# Target band gap in crystals that contain zirconium

Goal: find one of 9 crystals that contain zirconium with a band gap of 0.897 eV, within 0.040 eV. Candidates are calculated one by one with r2SCAN in the unnamed plane-wave code. The structures used here come from an earlier relaxation with PBE+D3(BJ). Each candidate's mean atomic mass is already known. It is listed below.

```
candidate,mean atomic mass (u)
ZrReS4 (P-6m2),67.61
ZrTiTe2Se2 (Pm),92.04
ZrSe2 (CdI2 type),83.06
Zr4Se3S5 (Pm),63.51
ZrHfSi2O8 (C2/m),37.82
ZrHf2VSe8 (P-3m1),94.24
Zr2Cd2P3Cl3 (C2/m),60.65
ZrHf2Se6 (P-31m),102.45
ZrS2 (P2_1/c),51.78
```

The choice follows a trend seen in earlier results for crystals that contain zirconium. When the mean atomic mass is higher, the band gap is mostly smaller. We start with ZrTiTe2Se2. It gives 0.000 eV. This is too low. So a crystal with a lower mean atomic mass is next: ZrReS4, with 67.61 u. It gives 0.000 eV. Below the target, so we move to a lower mean atomic mass. ZrS2 has 51.78 u and gives 0.890 eV. This is the one that was looked for. The search stops after three runs.